We want to find, among 9 crystals that contain barium, one whose band gap is 4.7 eV to within 0.2 eV. Each candidate is calculated in turn with r2SCAN+rVV10 in VASP. These calculations start from structures that had already been relaxed with r2SCAN.

Each candidate's mean atomic mass is known in advance, as shown in the following table.

```
candidate,mean atomic mass (u)
Ba4Sb3 (I-43d),130.66
Ba2GePbO6 (P4/mmm),65.05
Ba4Zr3TiO12 (P4/mmm),53.14
Ba6GeO8 (Fm-3m),68.31
BaCaHf2O6 (I-42m),63.04
BaCuAgO2 (C2/c),68.15
BaGe5 (P6/mmm),83.41
BaZrAl2O6 (P2_1/c),37.85
Ba2ZrTiO6 (P4/mmm),50.97
```

The choice is guided by a pattern seen in earlier results for crystals that contain barium: a higher mean atomic mass mostly comes with a smaller band gap.

A first calculation for BaGe5 gives a band gap of 0.0 eV.

Below target. The next choice is BaZrAl2O6, with a lower mean atomic mass of 37.85 u. Its result is 4.6 eV.

With this result the search is complete, as this crystal is the one we set out to find.